We look for a band gap of 1.9 eV, within 0.1 eV, among 8 crystals of two elements. The band gap is calculated with sX-LDA in VASP 6.6.1, one candidate at a time. Here is the mean nearest-neighbour distance of each candidate, as found in earlier calculations.

| candidate | structure | mean nearest-neighbour distance (Å) |
|---|---|---|
| GaS | P6_3/mmc | 2.32 |
| AgAu | CsCl type | 2.83 |
| SnS2 | CdI2 type | 2.55 |
| Hf3Pt | Pm-3n | 2.71 |
| AlSb | NiAs type | 2.81 |
| ZrS2 | CdI2 type | 2.54 |
| SnS2 | P6_3mc | 2.55 |
| InS | P6_3/mmc | 2.51 |

To choose, we use what earlier results show for crystals of two elements. Those with a larger mean nearest-neighbour distance mostly have a smaller band gap.

The first candidate is AgAu. Its band gap comes out as 0.0 eV. The result is too low. We move to a smaller mean nearest-neighbour distance and take InS (2.51 Å). It gives 1.1 eV. Too low. The next candidate should have a smaller mean nearest-neighbour distance. We choose GaS, whose mean nearest-neighbour distance is 2.32 Å, and get 1.9 eV. This is the crystal we were looking for.